### Finding the biaxial strain in the (0001) plane that gives Y (hcp) a chosen maximum zone-centre phonon frequency without LO shift

The maximum zone-centre phonon frequency without LO shift of Y (hcp) is to be brought to 145 cm⁻¹, within 1 cm⁻¹, by choosing the biaxial strain in the (0001) plane. PBE calculations in CP2K are used. The possible settings are -1.2, 0, +1.2 and +2.4 %. Values between them were not calculated.

At +1.2 %, the first result is 154 cm⁻¹.

The value is too high. With only one run, the direction is unclear. A run at -1.2 % gives 144 cm⁻¹.

This is close enough to the target. The search took two runs in all.